# Searching crystals of space group Amm2 for a target volume per atom

Goal of this workflow: among 10 crystals of space group Amm2, find one whose volume per atom is within 0.6 Å³ of 12.0 Å³. The candidates are calculated one at a time in VASP 6.6.1 at the PBEsol level.

For every candidate the mean atomic mass is known in advance, as shown here.

```
candidate     mean atomic mass (u)
Hf3Co2RuB3                    87.4
ZrSi3C4                       27.9
TaSbS5                        66.1
Sn2Pb6Te5Se3                 147.2
HfPbO3                        86.7
Al2NiCu2Ag3                   70.4
Sc2Hf4FeSb2                  122.6
ZrNb2N3                       53.2
TaNbO5                        50.6
Zn3CdSeS3                     60.5
```

In earlier results for crystals of space group Amm2, the volume per atom was mostly larger where the mean atomic mass was higher. We use that to pick the next candidate.

1. The first candidate is Al2NiCu2Ag3, and its volume per atom comes out at 14.0 Å³.
2. Too high, so we pick a candidate with a lower mean atomic mass. Zn3CdSeS3 has 60.5 u and gives 21.3 Å³.
3. The result for Zn3CdSeS3 moved away from the target, against the rule of thumb, so mean atomic mass is clearly not the only thing that matters. We need to come down, so we try ZrSi3C4, whose mean atomic mass of 27.9 u is lower. The calculation gives 11.8 Å³.

The result lies within the tolerance, which makes this crystal the answer.